At what pressure does the volume per atom of LiCuPbN2 (P-4m2) come to 11.59 Å³, within a tolerance of 0.06 Å³? This is settled by calculations at the PBEsol level in Quantum ESPRESSO. Calculations are, however, available only at 0, 4, 8 and 12 GPa, so the answer must be drawn from these settings alone.

The first run, at 0 GPa, gives 12.73 Å³. Because pressure lowers the volume per atom, a value that is too high indicates which side of the range to explore. The next run, at 4 GPa, yields 12.28 Å³. On a linear estimate, the target should be met at approximately 10.1 GPa. The closest setting on offer is 12 GPa, and there the result is 11.58 Å³. After three runs, the setting 12 GPa yields 11.58 Å³, which satisfies the target of 11.59 Å³.